Searching films that contain chlorine for a target electron affinity

Target: an electron affinity of 4.16 eV, within 0.10 eV, among 13 films that contain chlorine. Candidates are computed one by one using PBE in Quantum ESPRESSO. From earlier calculations, the candidates have the following mean nearest-neighbour distances:

| candidate | crystal structure | film | mean nearest-neighbour distance (Å) |
|---|---|---|---|
| CaCdAsCl(11-20) | P-6m2 | 7.0 Å | 2.65 |
| LaCl3(10-10) | P6_3/m | 13.2 Å | 2.94 |
| CuBiSCl2(100) | Cmcm | 8.0 Å | 2.50 |
| Rb2BrCl(110) | P4/mmm | 5.8 Å | 3.40 |
| CsKSnCl6(110) | F-43m | 3.7 Å | 2.68 |
| BaBrCl(100) | P4/nmm | 9.9 Å | 3.15 |
| CsCl(110) | rock salt | 17.5 Å | 3.46 |
| TlCl(001) | rock salt | 6.5 Å | 2.97 |
| CuCl(10-10) | wurtzite | 13.3 Å | 2.28 |
| Si4Cl(111) | – | 13 Å, H-capped, Cl at the surface | 2.25 |
| Li4AgCl5(100) | I4/mmm | 3.7 Å | 2.34 |
| Cu2ICl(010) | Pmc2_1 | 14.0 Å | 2.40 |
| KCl(110) | rock salt | 9.0 Å | 3.08 |

Among films that contain chlorine, a larger mean nearest-neighbour distance has mostly gone with a smaller electron affinity in earlier results. The choice follows this. We start with LaCl3(10-10), which gives 3.89 eV. Since the value is too low, we pick CsKSnCl6(110) with its smaller mean nearest-neighbour distance (2.68 Å) and obtain 4.18 eV. The target, 4.16 eV, is met within tolerance, so the search ends with this crystal after two runs.